# Selection of a crystal with a given shear modulus from a set of crystals that contain gold

The task is to identify which of 12 crystals that contain gold has a shear modulus of 12.1 GPa within 0.9 GPa. Candidates are calculated one after another with SevenNet-0, using SevenNet. Earlier calculations provide the volume per atom of every candidate, as summarised in the table below.

| candidate | volume per atom (Å³) |
|---|---|
| AlAuTe2 (P3m1) | 31.24 |
| InAuTeSe (R3m) | 31.42 |
| GaAuSn2O6 (R3) | 12.52 |
| Cu5Au3Sb8 (P-3m1) | 21.27 |
| AlAuTeSe (R3m) | 28.43 |
| TiAu3Pt5 (Imm2) | 16.27 |
| Al5Cu3AgAu (Cm) | 15.48 |
| NaAuHg (P-6m2) | 23.20 |
| YTlAgAuO4 (P3m1) | 17.16 |
| Al2Au (antifluorite) | 18.58 |
| LaAuSi (I4_1md) | 23.51 |
| Li4AuPd3Pb4 (C222) | 21.51 |

For crystals that contain gold, a larger volume per atom has been found in earlier results to go mostly with a lower shear modulus, and the selection was guided accordingly. Starting with YTlAgAuO4, a value of 19.4 GPa is obtained. With the result above the target, NaAuHg is selected next for its larger volume per atom of 23.20 Å³. This yields 11.8 GPa. This crystal is thus the one sought, and no further candidates were calculated. In total, two runs were made.